Target ionisation energy within a group of films with (001) faces

This entry searches 11 films with (001) faces for one with an ionisation energy of 7.0 eV, within 0.1 eV. Candidates are calculated one by one with HSE06 in VASP 6.6.1. Geometries were not relaxed here. They were taken from a relaxation with PBE. Band gap for each candidate, from earlier calculations:

| candidate | crystal structure | film | band gap (eV) |
|---|---|---|---|
| ScAlO3(001) | Pnma | 9.9 Å | 5.140 |
| HfO2(001) | I4_1/amd | 13.2 Å | 5.043 |
| PbTe(001) | rock salt | 9.8 Å | 1.318 |
| MgZnCdO3(001) | – | 9 Å, Cd at the surface | 1.446 |
| Si2Sn3O10(001) | – | 8 Å, Si at the surface | 1.903 |
| TiGe2O6(001) | C2 | 17.6 Å | 5.694 |
| TiS2(001) | Fd-3m | 9.8 Å | 0.944 |
| TlI(001) | rock salt | 14.2 Å | 3.234 |
| Ge5Se2O8(001) | – | 9 Å, Se at the surface | 2.326 |
| RbBH4(001) | F-43m | 17.4 Å | 6.742 |
| GaN(001) | rock salt | 12.8 Å | 1.171 |

In earlier data on films with (001) faces, candidates whose band gap is larger mostly also have an ionisation energy that is higher. The next pick relies on this. ScAlO3(001) is calculated first. It gives 7.4 eV. Too high, so the search moves to a smaller band gap. HfO2(001) has 5.043 eV and gives 6.9 eV. This crystal meets the target. Done.